For FeSi (P2_13), the pressure is sought at which the volume per atom comes to 10.67 Å³, with a tolerance of 0.02 Å³. The runs are PBE calculations performed in VASP. Within the present scheme, calculations are possible exclusively at 0, 2, 4, 6 and 8 GPa.

The search begins at 0 GPa, where the value is 11.00 Å³. The current value is too high. It is known that pressure lowers the volume per atom. The search therefore moves to 2 GPa, which yields 10.90 Å³. The straight line through the two most recent results meets the target at roughly 6.6 GPa. At 6 GPa, the nearest setting that can be used, the calculation gives 10.72 Å³. Linear estimation from the last two results places the target near 7.1 GPa. The closest setting available is 8 GPa, where the value is 10.63 Å³. The search ends without a suitable setting. Although 10.67 Å³ lies between the results for the adjacent settings 6 GPa and 8 GPa, both fall outside the tolerance. The nearer result is that for 8 GPa, 10.63 Å³, and a straight line between the two reaches the target at about 7.1 GPa.